We wish to know the share of In replaced by Ga at which the formation energy of Y3AlIn4N8 (C222) comes to -0.7378 eV/atom, give or take 0.0010 eV/atom. Calculations with PBEsol, carried out in VASP, will settle the question. Only the settings 0, 25, 50, 75 and 100 % can be computed. Intermediate values are not available.

At 0 % the calculation gives -0.7353 eV/atom. The opening run, at an extreme setting, gave too high a value. That leaves settings on a single side. Next is 50 %, with a result of -0.7417 eV/atom.

A straight line through the last two runs reaches the target at about 20 %. The nearest available setting is 25 %, which gives -0.7381 eV/atom. This is within the tolerance, so the search stops here.

Below, the runs just described are set out in the order in which they were carried out.

```
share replaced (%),formation energy (eV/atom)
0,-0.7353
50,-0.7417
25,-0.7381
```